This search looks for the pressure that gives Sr2CaMoO6 (Fm-3m) a maximum zone-centre phonon frequency without LO shift of 816.28 cm⁻¹, with a tolerance of 2.00 cm⁻¹. All runs use PBE in VASP. Runs are available only at 0, 1.5, 3 and 4.5 GPa.

Starting at 3 GPa gives a value of 839.59 cm⁻¹.

Since the value is too high and its trend unknown, the next run goes to 1.5 GPa and gives 828.65 cm⁻¹.

A linear estimate points to roughly -0.2 GPa, so the next run is at the nearest setting, 0 GPa. It gives 816.80 cm⁻¹.

This is within the tolerance. The search ends after three runs.